# Tuning the minimum direct gap of Ba2TaBiO6 (R-3) by pressure

To pin down the pressure at which Ba2TaBiO6 (R-3) had a minimum direct gap of 3.292 eV, within 0.020 eV, a series of HSE06 runs was made in the unnamed plane-wave code. The calculations started from structures that had already been relaxed with r2SCAN. Only a fixed set of settings was available for the simulations: 0, 5, 10, 15 and 20 GPa.

Starting at 0 GPa, the calculation returned 3.646 eV. An extreme setting opened the search and produced a value above the target. The next step therefore went the only way left, to 5 GPa, where the result was 3.534 eV. According to a linear estimate from the last two points, the target lay at about 15.8 GPa. The run at 15 GPa, the nearest setting, gave 3.298 eV. The value was within the tolerance of the target, which ended the search after three runs.